Of 10 crystals that contain gallium, I want the one whose minimum direct gap is 5.45 eV, within 0.20 eV. Calculations with rSCAN in GPAW 26.7.0 are done for one candidate at a time. The structures used here come from earlier relaxations with LDA.

Each candidate's mean atomic mass is already available and appears in the table below.

| candidate | structure | mean atomic mass (u) |
|---|---|---|
| ScGaIn2O6 | R3 | 44.03 |
| Ga3Sb2As | I-4m2 | 87.94 |
| Ga2In4As3P3 | Cm | 76.37 |
| Ga2InAs3 | Imm2 | 79.84 |
| GaInN2 | P3m1 | 53.14 |
| GaPO4 | P3_121 | 27.45 |
| TaGaO4 | P3_121 | 52.44 |
| GaAlAs2 | Cm | 61.64 |
| GaAlAs2 | R3m | 61.64 |
| Ga2CdTe4 | I-4 | 108.89 |

For crystals that contain gallium, those whose mean atomic mass is higher have mostly had a minimum direct gap that is smaller, according to earlier results. That guides which candidate comes next.

GaAlAs2 (R3m) is calculated first and gives 1.47 eV.

Below target. The next choice is GaPO4, with a lower mean atomic mass of 27.45 u, giving 5.64 eV.

This is the crystal that was looked for, so the search ends here.